The task is to find the biaxial strain in the (0001) plane at which the density of In2O3 (R-3c) reaches 7.02 g/cm³, within 0.01 g/cm³. This is answered by calculations with PBEsol in SIESTA 5.4.2. Calculations can be carried out only at the following settings: 0, +1.2, +2.4 and +3.6 %.

The first run, at 0 %, gives 7.09 g/cm³. With the value too high, the choice of the next setting follows from physics: stretching a crystal usually lowers its density. The run at +1.2 % gives 7.01 g/cm³. This lies within the tolerance of the target value, and no further runs are needed. Interpolated between the runs, the value 7.02 g/cm³ itself lies at about +1.05 %.